**Picking a crystal from crystals of space group C222 by its shear modulus**

Among 10 crystals of space group C222, we look for one with a shear modulus of 104.90 GPa, to within 4.00 GPa. Calculations use PET-OMAD-S in UPET 0.3.1, one candidate per run.

From earlier calculations, the volume per atom of each candidate is already known:

```
candidate   volume per atom (Å³)
TiNb2Si6                  14.216
TiTa2Si6                  14.153
ZnCd3P8                   20.787
TiV2Si6                   12.886
Ta2NbGe6                  15.827
ZrTiV2Si8                 13.762
HfTa2Si6                  14.768
AlIn4BAs6                 24.389
Mg3Ag5                    17.288
ZrTa2MoSi8                14.482
```

Earlier results for crystals of space group C222 point to a trend. A larger volume per atom mostly comes with a lower shear modulus, so we pick candidates accordingly. First up is HfTa2Si6, which gives 116.06 GPa. That result is too high, so a crystal with a larger volume per atom comes next: Ta2NbGe6, whose volume per atom is 15.827 Å³. It gives 105.38 GPa. This crystal meets the target, and the search ends after two runs.